## Finding the biaxial strain in the (0001) plane that brings AgAu2Sn (P-6m2) to a chosen strain normal to the plane

This search asks which biaxial strain in the (0001) plane gives AgAu2Sn (P-6m2) a strain normal to the plane of -1.12 %, to within 0.30 %. Each step is an LDA calculation in SIESTA. Each candidate setting must come from this list: -2, -1, +1 and +2 %.

The first run, at +2 %, gives -2.60 %. So far the result is too low, and physics points the way: a crystal that is stretched in a plane usually gets thinner across it. The search therefore tries -1 % and obtains 1.39 %. Fitting a straight line to the last two runs, we expect the target at about +0.9 %. The run at +1 %, the nearest setting, returns -1.26 %. That meets the target of -1.12 % within the tolerance, so no further runs are needed.